The biaxial strain in the (100) plane at which the maximum zone-centre phonon frequency without LO shift of SrHfSb2Te2 (P4mm) reaches 168.0 cm⁻¹, within 0.6 cm⁻¹, was determined from PET-OMAD-S+D3(BJ) calculations performed with UPET 0.3.1. Runs can be performed only at the settings -2.25, -1.5, -0.75 and 0 %, and no intermediate values are accessible.

A first run at 0 % gave 164.5 cm⁻¹. The first run was performed at an end of the range of settings and fell short of the target. The remaining candidates therefore lay on one side only, and the calculation was repeated with −0.75 %, giving 168.2 cm⁻¹. This result agrees with the target within the tolerance, so that no further runs were required. Exactly 168.0 cm⁻¹ would be reached at approximately −0.709 %, as estimated by interpolation between the runs.